A search through tantalum-doped crystals for a wanted substitution energy

The question in this part is which of 16 tantalum-doped crystals has a substitution energy of 0.70 eV, within 0.07 eV, where the substitution energy is calculated for one candidate at a time with MACE-MPA-0 in MACE 0.3.16. For each of the candidates, the change in volume per atom had already been calculated previously, and the values are listed below.

| candidate | crystal structure | defect | change in volume (%) |
|---|---|---|---|
| TiSiO4 | Cmmm | Ta-doped, cell of 24 atoms | 1.2 |
| Ti2CuAuSi4 | P-4m2 | Ta-doped, cell of 32 atoms | 0.3 |
| WB4 | Immm | Ta-doped, +1.5% biaxial strain in the (001) plane, cell of 30 atoms | 0.4 |
| NbNiSi | half-Heusler | Ta-doped, cell of 24 atoms | −0.1 |
| NbAl3 | I4/mmm | Ta-doped, cell of 36 atoms | −0.2 |
| Mg2Zr3O8 | P6_3mc | Ta-doped, cell of 26 atoms | −1.2 |
| Zr2SiGeO8 | I-4 | Ta-doped, cell of 24 atoms | −2.8 |
| ScAg | CsCl type | Ta-doped, cell of 32 atoms | −1.4 |
| Ti4NbRu5 | P4/m | Ta-doped, cell of 30 atoms | 0.5 |
| NbCu3Se4 | P-42m | Ta-doped, −3% biaxial strain in the (001) plane, cell of 32 atoms | 0.0 |
| ZrPd7As2 | I4/mmm | Ta-doped, cell of 50 atoms | −0.5 |
| Ca3VAs2C | P-6m2 | Ta-doped, cell of 28 atoms | 0.7 |
| Ba2ZrTiO6 | Fm-3m | Ta-doped, cell of 40 atoms | −0.8 |
| HfN | rock salt | Ta-doped, cell of 32 atoms | −0.4 |
| ZrHf2Ti2N5 | R3m | Ta-doped, cell of 40 atoms | −0.7 |
| Pa | fcc | Ta-doped, cell of 27 atoms | −1.1 |

Previous results for tantalum-doped crystals reveal a tendency for a larger change in volume per atom to accompany a lower substitution energy, and the candidates were chosen with this in mind.

The first calculation was done for Ta-doped ScAg, and the result is 2.08 eV. The result is too high, which points to a larger change in volume per atom. The next candidate is therefore Ta-doped Ti2CuAuSi4, with a change in volume per atom of 0.3 %, and it gives 0.39 eV. From a linear estimate based on the last two results, the target lies at a change in volume per atom of about 0.0 %. I therefore chose Ta-doped NbCu3Se4, the nearest remaining candidate with 0.0 %, which gives 0.02 eV. The value for Ta-doped NbCu3Se4 moved away from the target instead of toward it, so the change in volume per atom is not the whole story, and further candidates were tried. Because the last result is too low, Ta-doped Ba2ZrTiO6 was taken next, as its change in volume per atom of −0.8 % is smaller, and the calculation gives 0.67 eV. That is within the tolerance, which identifies this crystal as the one being searched for.